Sought: the biaxial strain in the (0001) plane at which the density of NiBiO3 (R3c) reaches 9.310 g/cm³, within 0.010 g/cm³. This is answered by calculations with PBEsol in VASP 6.6.1. Calculations are possible at -0.8, 0, +0.8 and +1.6 % and at no other setting.

First, 0 % is tried, giving 9.444 g/cm³. So far the result is too high. It is known that stretching a crystal usually lowers its density. The next setting was therefore +0.8 %, which gave 9.374 g/cm³. A straight line through the last two runs reaches the target at about +1.53 %. The nearest available setting, +1.6 %, gives 9.307 g/cm³. This is within the tolerance of the target, and the search ends.

For reference, the runs are tabulated below in the order in which they were made.

\begin{tabular}{lr}
\hline
strain (\%) & density (g/cm³) \\
\hline
0 & 9.444 \\
0.8 & 9.374 \\
1.6 & 9.307 \\
\hline
\end{tabular}